## Finding the share of La replaced by Y at which LaHO (P4/nmm) reaches a given volume per atom

The target is a volume per atom of 14.6 Å³ for LaHO (P4/nmm), within 0.2 Å³, and the setting to find is the share of La replaced by Y. The runs used PBE in Quantum ESPRESSO. Settings other than 0, 37.5, 50, 87.5 and 100 % cannot be run.

I started at 87.5 %, which gives 13.0 Å³. Since the result is too low and a single run shows no direction, I ran 100 % next. It gives 12.6 Å³.

From a straight line through the last two points, the target falls at about 38 %. At 37.5 %, the nearest setting, the result is 14.5 Å³. The result is within the tolerance. The search is finished after three runs.